We have 12 crystals of space group Pmmm and want one whose transverse speed of sound is 4.20 km/s, give or take 0.08 km/s. The transverse speed of sound is calculated with MACE-MPA-0 in MACE, one candidate at a time. Each candidate's mean atomic mass is known in advance, and the list is below.

```json
[
  {"candidate": "Mn2PdPt", "mean atomic mass (u)": 103},
  {"candidate": "Fe5Ni4Pt", "mean atomic mass (u)": 71},
  {"candidate": "TiAl2Mo", "mean atomic mass (u)": 49},
  {"candidate": "HfSi2SnO8", "mean atomic mass (u)": 40},
  {"candidate": "Fe2CoNi", "mean atomic mass (u)": 57},
  {"candidate": "Fe2CoPd", "mean atomic mass (u)": 69},
  {"candidate": "Fe2CoPt", "mean atomic mass (u)": 91},
  {"candidate": "MnFePdPt", "mean atomic mass (u)": 103},
  {"candidate": "Zr2TiNbO8", "mean atomic mass (u)": 38},
  {"candidate": "CoCuPt2", "mean atomic mass (u)": 128},
  {"candidate": "NbVSi2", "mean atomic mass (u)": 50},
  {"candidate": "FeCu2Mo", "mean atomic mass (u)": 70}
]
```

Earlier results for crystals of space group Pmmm show that those with a higher mean atomic mass mostly have a lower transverse speed of sound. We use this to guide the choice.

The search opens with MnFePdPt. Its transverse speed of sound is 2.46 km/s.

That is too low, so we moved to a crystal with a lower mean atomic mass: HfSi2SnO8, at 40 u. It gives 4.18 km/s.

So this is the crystal we were looking for, and the search ends after two runs.